The film height of Sn4Te4Se3S (single layer) was calculated with UPET 0.3.1 at the PET-MAD-S 1.6 level for several values of the biaxial strain in its plane, until a value of 3.366 Å was reached within 0.006 Å. The available settings are restricted to -1, 0, +1 and +2 %.

A first run at 0 % gave 3.378 Å. The value was too high. To establish the direction of the change, a further run was carried out at +1 %, which gave 3.349 Å. The target of 3.366 Å falls between the results obtained with 0 % and +1 %, which are neighbouring settings, yet neither result lies within the tolerance. The nearer value, 3.378 Å, corresponds to 0 %. An estimate of approximately +0.4 % is obtained by linear interpolation.